# Which pressure brings Mn3CdTe4 (P-3m1) to the wanted change in volume per atom?

Our target is a change in volume per atom of −8.00 % for Mn3CdTe4 (P-3m1), within 0.40 %. We vary the pressure and calculate each setting with PBE in GPAW. We restrict the search to 1.5, 3, 4.5 and 6 GPa, since the setup allows runs at these settings only.

The first run, at 1.5 GPa, gives −2.85 %. At the outermost setting the first run gives a value that is too high. The remaining candidates all lie on one side, and the next run, with 4.5 GPa, gives −7.85 %. This lies within the tolerance, and the search closes after two runs.